A target density of 5.28 g/cm³ for GaIn3Se3S (P3m1), within 0.01 g/cm³, is approached by varying the biaxial strain in the (0001) plane, with each run computed using PBE+D3(BJ) in GPAW. Calculations were restricted to -1, -0.5, 0, +0.5 and +1 %.

The search is started at −0.5 %, where 5.24 g/cm³ is obtained. The value obtained so far was too low. Since stretching a crystal usually lowers its density, the search was moved to −1 %, where 5.28 g/cm³ was obtained. With this value, the target of 5.28 g/cm³ is reached within the tolerance after two runs, and the search was stopped.